### Adjusting thickness of a film with (010) faces to set the surface energy of Ga (Cmce)

The aim was a surface energy of 1.010 J/m² for Ga (Cmce), with a tolerance of 0.006 J/m², reached by varying the thickness of a film with (010) faces. All runs were done in GPAW 26.7.0 at the PBEsol level. Runs were available for 7.6, 11.5, 15.3 and 19.1 Å, and only for these.

At 15.3 Å, the starting point, the result was 1.023 J/m². Too high so far. The direction could not be told from one run, so a run at 19.1 Å was added, which gave 1.034 J/m². Going the other way, the next run at 7.6 Å gave 0.909 J/m². The target lay between the results at 7.6 Å and 15.3 Å, so 11.5 Å, between them, was run next. It gave 1.006 J/m². The result lay within the tolerance of the target, so no further runs were made.